This problem asks for the share of Zr replaced by Hf that brings the density of states near the Fermi level of Zr2Ga (I4/mcm) to 0.860 states/eV per atom, within 0.004 states/eV per atom. Each run is an r2SCAN calculation in VASP 6.6.1. A run may be performed at each of the settings 0, 25, 50, 75 and 100 %, but at no other setting.

The initial calculation at 25 % yields 0.894 states/eV per atom.

This exceeds the target. To learn which way to go, a second run is made at 75 %, which gives 0.860 states/eV per atom. The result agrees with the target of 0.860 states/eV per atom within the tolerance, so the search is complete after two runs.